Using TASK in VASP, we go through 13 films that contain magnesium one at a time, looking for an ionisation energy of 4.0 eV within 0.1 eV. Before these calculations, the crystal structures were relaxed with a different method, HSE06. We start from known values. Earlier calculations give the following band gaps:

```json
[
  {"candidate": "MgS(11-20)", "crystal structure": "wurtzite", "film": "10.1 Å", "band gap (eV)": 5.832},
  {"candidate": "Mg2CdSe3(010)", "crystal structure": "Cc", "film": "12.7 Å", "band gap (eV)": 3.793},
  {"candidate": "MgTe(11-20)", "crystal structure": "NiAs type", "film": "12.5 Å", "band gap (eV)": 3.617},
  {"candidate": "SrMg2As2(11-20)", "crystal structure": "P-3m1", "film": "17.6 Å", "band gap (eV)": 2.638},
  {"candidate": "MgSnPbSe3(11-20)", "crystal structure": "P3m1", "film": "6.2 Å", "band gap (eV)": 1.214},
  {"candidate": "MgSn2Pb2Se5(010)", "crystal structure": "Imm2", "film": "12.0 Å", "band gap (eV)": 1.562},
  {"candidate": "MgZn2P2(11-20)", "crystal structure": "P-3m1", "film": "5.9 Å", "band gap (eV)": 1.577},
  {"candidate": "MgGeO3(10-11)", "crystal structure": "R-3", "film": "4.1 Å", "band gap (eV)": 4.806},
  {"candidate": "MgNiO3(0001)", "crystal structure": "R-3", "film": "4.5 Å", "band gap (eV)": 1.798},
  {"candidate": "Mg3N2(10-10)", "crystal structure": "P6_3/mmc", "film": "12.0 Å", "band gap (eV)": 1.407},
  {"candidate": "Sr2MgSb2(010)", "crystal structure": "Cmc2_1", "film": "8.8 Å", "band gap (eV)": 1.909},
  {"candidate": "BaMg2As2(11-20)", "crystal structure": "P-3m1", "film": "13.4 Å", "band gap (eV)": 2.446},
  {"candidate": "MgSiO3(110)", "crystal structure": "Cmcm", "film": "10.3 Å", "band gap (eV)": 5.585}
]
```

The choice is guided by earlier results for films that contain magnesium, in which those with a larger band gap mostly have a higher ionisation energy. First up is MgSiO3(110), with an ionisation energy of 6.1 eV. Above the target, so we choose SrMg2As2(11-20), whose band gap of 2.638 eV is smaller, and obtain 4.3 eV. Going by a straight line through the last two points, a band gap of about 2.147 eV should hit the target. The nearest candidate left is Sr2MgSb2(010) (1.909 eV), giving 3.0 eV. By a linear estimate, the target should sit at a band gap near 2.470 eV. So we try BaMg2As2(11-20), whose band gap of 2.446 eV is closest, and obtain 4.1 eV. That is within the tolerance, so the search is over.